## Finding the biaxial strain in the (010) plane that gives Nb3CrN4 (Imm2) a chosen volume per atom

The question here is at which biaxial strain in the (010) plane the volume per atom of Nb3CrN4 (Imm2) comes within 0.010 Å³ of 10.371 Å³. I answered it with CHGNet 0.3.0 calculations in the chgnet package. The answer has to come from runs at -1.5, -1, -0.5 and 0 %, as I cannot run at any other setting.

My first run was at 0 %, and the result is 10.503 Å³. So far the value is too high. Since stretching a crystal usually gives it more volume, I moved to -0.5 %, which gives 10.432 Å³. A straight line through the two latest runs points to about -0.93 %. The nearest available setting is -1 %, where I obtained 10.367 Å³. This is within the tolerance, so I ended the search here.